### Search over biaxial strain in the (0001) plane for a target mean nearest-neighbour distance of GeTe (R3m)

Calculations with r2SCAN in GPAW 26.7.0 are used to find the biaxial strain in the (0001) plane at which the mean nearest-neighbour distance of GeTe (R3m) comes to 2.830 Å, within 0.003 Å. For this question, results can be obtained at -2.4, -1.2, 0, +1.2 and +2.4 % only.

A first run was made at +2.4 %, giving 2.846 Å. Because stretching a crystal usually moves its atoms apart, a value that is too high indicates on which side the next setting should lie. The run is therefore made with +1.2 %. It gives 2.829 Å. The tolerance is met, so the search is ended here.